Among 9 crystals of space group P6_3/mmc, one with a band gap of 1.772 eV to within 0.070 eV is sought. Candidates are calculated one after another, using PBE in GPAW. Before these calculations, all structures were relaxed with r2SCAN. The table below gives the known mean atomic mass of every candidate.

```
candidate  mean atomic mass (u)
LiSiPb                    80.74
Zr2SnC                    78.29
GaInS3                    56.14
Cs3CuS                    98.87
Cs3AuTe                  144.66
Cs3AuS                   125.55
SnO2                      50.24
Cs3AgS                   107.73
GaInSe3                   84.29
```

Earlier results show that for crystals of space group P6_3/mmc the band gap is mostly larger when the mean atomic mass is higher. The choice of candidates follows this trend. Starting with GaInS3, the calculated band gap is 0.000 eV. As the result lies below the target, Cs3AgS is chosen next for its higher mean atomic mass of 107.73 u. It yields 1.666 eV. The result is too low. The next candidate therefore has a higher mean atomic mass: Cs3AuS, at 125.55 u, which gives 1.808 eV. The result agrees with the target of 1.772 eV within the tolerance, and this crystal is therefore the one that was sought.